# Finding a suitable density among crystals that contain tellurium

Which of 11 crystals that contain tellurium has a density of 4.549 g/cm³, within 0.100 g/cm³? The density was calculated for one candidate at a time with PET-OMAD-S in UPET.

The known mean atomic masses of the candidates are as follows.

```
candidate	structure	mean atomic mass (u)
InGeBiTe4	I-4m2	129.5
GaCuTeSe	P4/mmm	85.0
Ge3SnTe2Se2	C2/m	93.7
MgCd2TeS2	P3m1	73.5
Zn2TeS	P4/mmm	72.6
Ag2SnPbTe4	I-4	131.5
Ag2Te	Cmce	114.4
HgSnTeSe	P4/mmm	131.5
Cd3SnTe4	P4/mmm	120.8
LiYTe2	R-3m	87.8
Au2HgSiTe4	I-42m	141.6
```

For crystals that contain tellurium, earlier results indicate that the density is mostly higher where the mean atomic mass is higher. The choice of candidates follows this tendency.

1. Starting with HgSnTeSe, the result is 8.174 g/cm³.
2. As the result exceeds the target, the search moves to a lower mean atomic mass. The next candidate, MgCd2TeS2 (73.5 u), yields 4.513 g/cm³.

This crystal meets the target within the tolerance and is the one sought.